Calculations with PBE in GPAW 26.7.0 were used to determine the share of Sc replaced by Zr for which ScN (rock salt) reaches a density of 7.0 g/cm³, within 0.2 g/cm³. The available runs are restricted to 0, 12.5, 50, 75 and 100 %, and intermediate settings were not computed.

Starting at 12.5 %, we obtain 4.7 g/cm³. That falls short of the target. To learn which way to move, we ran a second calculation at 50 %, with a result of 5.8 g/cm³. A straight line through the last two runs reaches the target at about 91 %. The nearest available setting is 100 %, which gives 7.3 g/cm³. Since the results at 50 % and 100 % bracket the target, the next run was at 75 %, in between. It gives 6.5 g/cm³. Since the target of 7.0 g/cm³ lies between the results for 75 % and 100 %, which are neighbours among the available settings, and neither is within the tolerance, the search finds no suitable setting. The best is 100 % with 7.3 g/cm³. A straight line through both results meets the target near 91 %.